### Volume per atom of Sr3ZrHfTiO9 (Amm2) as a function of pressure

The objective is a volume per atom of 13.4 Å³ for Sr3ZrHfTiO9 (Amm2), to within 0.1 Å³, by adjusting the pressure. Each run is a PET-OMat-S calculation in UPET. Calculations are available only at the following settings: 0, 3, 6 and 12 GPa.

The first run, at 0 GPa, gives 13.7 Å³. At this stage the result is too high. It is known that pressure lowers the volume per atom. The search therefore moves to 6 GPa, where the value is 13.2 Å³. From a straight line through the previous two points, the target should be reached at roughly 3.6 GPa. The next run, at 3 GPa, gives 13.4 Å³. The result is close enough to the target, and the search stops after three runs.